The question here is which strain along [001] under uniaxial stress brings the mean nearest-neighbour distance of Cu9Ag3Sn4 (Pm) to 2.6802 Å, with a tolerance of 0.0006 Å. The runs were done with PBE in VASP 6.6.1. Keep in mind that runs can be done only at 0, +1.5, +3 and +4.5 %.

The first run, at 0 %, gives 2.6850 Å. Since the first run already used a setting at the edge of the range and gave too high a value, only one direction is left. The run with +3 % gives 2.6799 Å. That is close enough to the target of 2.6802 Å, and the search stops.